Finding the biaxial strain in the (0001) plane that gives TaN (P-62m) the wanted density

For TaN (P-62m), the task is to tune the biaxial strain in the (0001) plane until the density is 15.26 g/cm³ to within 0.03 g/cm³. The calculations were done with LDA in Quantum ESPRESSO. We can only run at -3, -2, -1 and 0 %, which means the closest match among those is the best we can report.

At −3 %, the first calculation comes out at 15.49 g/cm³. As the value is too high and stretching a crystal usually lowers its density, the search shifts to −1 %. That run gave 15.05 g/cm³. A straight line through the last two runs hits the target at about −2.0 %. The nearest setting available is −2 %, which gives 15.27 g/cm³. Good enough, as it's inside the tolerance, and the search ends there.